## Volume per atom of ZrTiBr3Cl3 (P31m) as a function of biaxial strain in the (0001) plane

For ZrTiBr3Cl3 (P31m), the biaxial strain in the (0001) plane is to be found at which the volume per atom equals 27.14 Å³ to within 0.04 Å³. The question is answered by calculations with PBE+D3(BJ), using VASP. No settings other than -0.5, 0, +0.5 and +1 % were considered in the calculations.

First, a run at +0.5 % is performed, giving 27.64 Å³. The next run used -0.5 %, which gave 27.13 Å³. This setting was chosen on the side indicated by physics, since stretching a crystal usually gives it more volume and the preceding value was too high.

The target 27.14 Å³ is thereby reached within the tolerance, and no further runs were made. From an interpolation between the runs, exactly 27.14 Å³ is expected at about -0.480 %.